Among 11 crystals of space group P3_121, which one reaches a band gap of 3.518 eV within 0.200 eV? The band gap is calculated for a single candidate at a time, using r2SCAN in VASP.

From earlier calculations, the volume per atom of each candidate is already known, and the table below lists these values.

```
candidate	volume per atom (Å³)
BeBr2	25.674
HgTe	32.739
BSbO4	11.475
GeS2	23.296
ZrO2	25.332
BPO4	9.576
BNO4	7.562
BAsO4	10.401
AlSbO4	15.291
SiO2	12.657
InSbO4	16.575
```

Previous results for crystals of space group P3_121 point to a simple trend, in which those with a larger volume per atom mostly have a smaller band gap. The choice of candidates follows this trend.

Starting with BAsO4, we get 5.034 eV. Too high, so we move to a larger volume per atom and try InSbO4 (16.575 Å³). Its result is 2.315 eV. From the last two results, a straight line reaches the target at a volume per atom of about 13.843 Å³. We take SiO2 (12.657 Å³), the nearest remaining candidate, and get 6.588 eV. Drawing a straight line through the last two points, we expect the target at a volume per atom of roughly 15.472 Å³. AlSbO4, with 15.291 Å³, is nearest among those left. Its result is 3.430 eV. With this result inside the tolerance, the search has found its crystal after four runs.